For PbSe (rock salt), the share of Se replaced by S is sought at which a mean nearest-neighbour distance of 3.026 Å is obtained, with a tolerance of 0.005 Å. All runs were carried out with PBEsol in Quantum ESPRESSO 7.5. Runs are possible at 0, 25, 50, 75 and 100 % only, and no other settings were considered.

The search is started at 100 %, which yields 2.951 Å. A value that was too low was obtained at the extreme setting used first, so that only one side of the range was left to be searched. The calculation with 75 % gave 2.978 Å. The straight line through the two latest values crosses the target at roughly 31 %. Accordingly, 25 % is chosen as the nearest available setting, and 3.027 Å is obtained. This result meets the target within the tolerance. The search was accordingly concluded, three runs having been made in all.